Calculations with MACE-MPA-0 in MACE are used to search 10 crystals that contain rubidium. The target is a formation energy of −1.353 eV/atom, with a tolerance of 0.040 eV/atom. One candidate is calculated at a time.

For each candidate, the volume per atom has already been calculated. We collect these values here.

```
candidate     structure  volume per atom (Å³)
Rb2PtCl6          Fm-3m                  30.9
Rb3AuGe4           Pmmn                  34.0
Rb4SnO4             P-1                  23.9
Rb3K3Ag2O2         Pmmm                  32.9
Rb3KPd6Te8           C2                  31.7
Rb3KSn2I12           P1                  46.0
RbKInCuCl6        F-43m                  26.7
Cs3RbPb4Br12         Pm                  40.2
RbNbO3             Amm2                  14.6
RbAuI3             C2/m                  44.2
```

Among crystals that contain rubidium, a larger volume per atom mostly goes with a higher formation energy. We use this to guide the search. The first candidate is Rb4SnO4. Its formation energy comes out as −1.589 eV/atom. This is too low. The next candidate should have a larger volume per atom. We take RbKInCuCl6, with a volume per atom of 26.7 Å³. It gives −1.429 eV/atom. On a linear estimate, the target corresponds to a volume per atom of about 28.0 Å³. The nearest remaining candidate is Rb2PtCl6, with a volume per atom of 30.9 Å³. It yields −1.363 eV/atom. This crystal meets the requirement, and the search ends.